The question addressed here is at which pressure the change in volume per atom of V2GeO (Cmmm) reaches -6.87 %, within 0.30 %, and calculations with VASP 6.6.1 at the PBEsol level are used to answer it. It should be kept in mind that the available settings are limited to 4, 8, 12 and 16 GPa.

Starting at 8 GPa, one obtains -5.03 %. The result exceeds the target, but one run alone does not reveal which way to move, so a further calculation at 4 GPa follows and gives -2.73 %. Drawing a straight line through the last two points suggests roughly 11.2 GPa, so the run is made at the nearest setting, 12 GPa, which yields -7.05 %. As this result falls within the tolerance around the target of -6.87 %, the search stopped at this point.